### Screening crystals that contain gallium for a target heat capacity at 300 K

For 8 crystals that contain gallium, the heat capacity at 300 K is calculated with PBEsol in Quantum ESPRESSO 7.5, candidate by candidate, until one reaches 19.23 J/(K·mol of atoms) within 0.20 J/(K·mol of atoms).

For all candidates, the mean atomic mass is known beforehand:

| candidate | structure | mean atomic mass (u) |
|---|---|---|
| GaBP2 | P-4m2 | 35.62 |
| GaInN2 | Cm | 53.14 |
| GaBN2 | P-4m2 | 27.14 |
| Ga2CdSe4 | I-4 | 81.11 |
| GaAl3As4 | P-4m2 | 56.29 |
| Al2GaAs3 | I-4m2 | 58.08 |
| GaBAs2 | P-4m2 | 57.59 |
| GaN | wurtzite | 41.87 |

Among crystals that contain gallium, a higher mean atomic mass mostly goes with a higher heat capacity at 300 K, according to earlier results. This guides the choice of candidates. First calculated is Al2GaAs3. Its heat capacity at 300 K comes out as 22.52 J/(K·mol of atoms). The result lies above the target. Next is GaBP2, whose mean atomic mass of 35.62 u is lower, and the calculation gives 19.14 J/(K·mol of atoms). The value meets the target 19.23 J/(K·mol of atoms) within the tolerance, so this crystal is the result of the search.